We now use LAMMPS 22 Jul 2025 and rigid-ion Morse to find out at what biaxial strain in the (0001) plane the density of ZnO (wurtzite) comes to 5.877 g/cm³, allowing a tolerance of 0.005 g/cm³. Each calculation has to use one of the settings listed here: -1.5, -0.75, 0, +0.75 and +1.5 %.

Starting at 0 %, we obtain 5.810 g/cm³. So far the value is too low. Since stretching a crystal usually lowers its density, the next setting to try is −1.5 %, which gives 5.876 g/cm³. This is near enough to 5.877 g/cm³, so we stop after two runs.